The density of ZrRu3C (Pm-3m) was to be brought to 9.87 g/cm³, within 0.01 g/cm³, by choosing the pressure. Each run used PBE in SIESTA. Runs were possible only at 0, 2, 4 and 6 GPa.

The search started at 0 GPa, which gave 9.79 g/cm³. The value so far was too low. Since pressure raises the density, the next run used 2 GPa, which gave 9.87 g/cm³. This was within the tolerance, and the search for 9.87 g/cm³ ended after two runs.